Among 13 films that contain indium, we want one whose electron affinity is 3.560 eV, within 0.050 eV. The electron affinity is calculated for each candidate in turn, with PBE in VASP. The geometries were taken as relaxed with PBEsol, a different method from the one used for these results.

From earlier calculations, the candidates have the following values of band gap:

```json
[
  {"candidate": "InP(110)", "crystal structure": "zinc blende", "film": "4.2 Å", "band gap (eV)": 1.75},
  {"candidate": "GaIn2As3(100)", "crystal structure": "I-4m2", "film": "8.4 Å", "band gap (eV)": 0.86},
  {"candidate": "Al2GaInN4(100)", "crystal structure": "I-4", "film": "11.4 Å", "band gap (eV)": 0.36},
  {"candidate": "InCuSeS(11-20)", "crystal structure": "P3m1", "film": "8.0 Å", "band gap (eV)": 0.58},
  {"candidate": "AlInTeC(11-20)", "crystal structure": "R3m", "film": "3.9 Å", "band gap (eV)": 1.40},
  {"candidate": "YInP2(110)", "crystal structure": "–", "film": "8 Å, Y at the surface", "band gap (eV)": 0.57},
  {"candidate": "Li2ScInO4(100)", "crystal structure": "I-4m2", "film": "8.5 Å", "band gap (eV)": 2.63},
  {"candidate": "AlIn2Sb2P(010)", "crystal structure": "Imm2", "film": "8.8 Å", "band gap (eV)": 0.41},
  {"candidate": "InN(110)", "crystal structure": "–", "film": "11 Å, In at the surface", "band gap (eV)": 0.44},
  {"candidate": "InSb(110)", "crystal structure": "zinc blende", "film": "13.8 Å", "band gap (eV)": 0.54},
  {"candidate": "Al5InAs6(010)", "crystal structure": "Cm", "film": "6.1 Å", "band gap (eV)": 0.30},
  {"candidate": "AlIn2SbP2(010)", "crystal structure": "Imm2", "film": "4.2 Å", "band gap (eV)": 0.93},
  {"candidate": "Al3InN4(11-20)", "crystal structure": "P3m1", "film": "8.0 Å", "band gap (eV)": 1.42}
]
```

Within films that contain indium, the electron affinity is mostly smaller when the band gap is larger, based on earlier results. We lean on that here. First up is InSb(110), with an electron affinity of 3.945 eV. The result is above target, so a larger band gap is called for. AlIn2SbP2(010) has 0.93 eV and comes out at 3.553 eV. This is the crystal we were looking for, so the search stops after two runs.